## Finding the biaxial strain in the (001) plane that gives MnFeNi9Pt (P4mm) a target mean nearest-neighbour distance

For MnFeNi9Pt (P4mm), we look for the biaxial strain in the (001) plane that gives a mean nearest-neighbour distance of 2.461 Å within 0.003 Å, using PBEsol calculations in VASP 6.6.1. The setup permits runs at -3.6, -2.4, -1.2 and 0 %. No intermediate or further settings enter the calculation.

We begin with a run at -3.6 %. It gives 2.411 Å. The current value is too low. Since stretching a crystal usually moves its atoms apart, the search moves to -1.2 %, which gives 2.462 Å. This is close enough to the target of 2.461 Å, and the protocol ends after two runs. The runs bracket 2.461 Å, and interpolation places it at approximately -1.25 %.